**Setting the biaxial strain in the (11-20) plane to match a wanted density for Li3Al2 (R-3m)**

We want to find the biaxial strain in the (11-20) plane at which Li3Al2 (R-3m) has a density of 1.431 g/cm³, give or take 0.005 g/cm³. The runs use PBE in SIESTA. You can choose from 0, +1.2, +2.4 and +3.6 %. Other settings cannot be run.

Our first setting is 0 %, which gives 1.528 g/cm³.

The current result is too high. It is known that stretching a crystal usually lowers its density, so the search continues with +2.4 %. This gives 1.462 g/cm³.

A straight line through the last two runs reaches the target at about +3.5 %. The nearest available setting is +3.6 %, which gives 1.431 g/cm³.

That is close enough to 1.431 g/cm³, and the search ends after three runs.

Here is the full list of runs described above, from first to last.

| strain (%) | density (g/cm³) |
|---|---|
| 0 | 1.528 |
| 2.4 | 1.462 |
| 3.6 | 1.431 |